## Finding a crystal with a set density among crystals that contain selenium

Using WC in GPAW, I calculate the density of one candidate at a time, looking among 14 crystals that contain selenium for a value of 5.08 g/cm³ within 0.20 g/cm³. Below, I list the known mean atomic mass of every candidate.

```
candidate,mean atomic mass (u)
Al3AgAs2Se2 (P-4m2),62.1
LiInSe (P4/mmm),66.9
NaGaSe2 (R-3m),62.7
K3NaSe2O6 (P-3),32.9
In2CdSe4 (P-42m),94.0
MgPbTeSe (P3m1),109.5
Hg2TeSe (P3m1),151.9
ZnBeSe2 (R3m),58.1
Mg2SeS (P-4m2),39.9
GaAuSe2 (I-42d),106.2
FeTeSe (Pmn2_1),87.5
Cd2TeSe (P-4m2),107.8
Be3HgSe2S2 (P3m1),56.2
PdSe (NiAs type),92.7
```

Within crystals that contain selenium, earlier results link a higher mean atomic mass to a higher density in most cases. I let this steer the search. The search begins with MgPbTeSe, with a density of 5.32 g/cm³. Above the target, so the next candidate should have a lower mean atomic mass. Cd2TeSe, at 107.8 u, gives 5.80 g/cm³. The result of Cd2TeSe moved away from the target, against the rule of thumb, so the mean atomic mass is not all that counts. Since the value is too high, a lower mean atomic mass is looked for. PdSe (92.7 u) is chosen and gives 8.56 g/cm³. The run for PdSe goes against the tendency. Other factors besides the mean atomic mass matter. Since the value is too high, the next choice is K3NaSe2O6, with a lower mean atomic mass of 32.9 u. The calculation returns 3.17 g/cm³. The linear estimate from the last two runs is a mean atomic mass near 54.1 u. The closest remaining candidate is Be3HgSe2S2, at 56.2 u. It gives 5.15 g/cm³. This is the crystal I was looking for, so the search ends here.